We search 11 crystals that contain oxygen for one with a transverse speed of sound of 4.648 km/s, give or take 0.100 km/s, running PBEsol in VASP for one candidate at a time.

We already have the mean atomic mass of each candidate, listed here:

```
candidate,structure,mean atomic mass (u)
Sr3MgO4,Pm-3m,43.9
CaSnB2O6,R-3,27.6
NaTiO2,R-3m,25.7
K3IO,Pm-3m,52.0
SnSO,P2_13,55.6
RbO,P6_3/mmc,50.7
Li6BrClO2,P4/mmm,18.9
Mg2TiGeO6,R3,26.5
ScTaSi2O8,I-4m2,34.2
Lu3MgO,Pm-3m,113.0
GaWBiO6,P312,62.1
```

Earlier results for crystals that contain oxygen show that those with a higher mean atomic mass mostly have a lower transverse speed of sound. This guides the choice of candidates.

First candidate: ScTaSi2O8. Its transverse speed of sound comes out at 4.506 km/s. That is too low, so we move to a crystal with a lower mean atomic mass: Mg2TiGeO6, at 26.5 u. It gives 4.523 km/s. Below target, so a lower mean atomic mass is next: NaTiO2 (25.7 u) gives 4.624 km/s. The result meets the target of 4.648 km/s, so this crystal is the answer.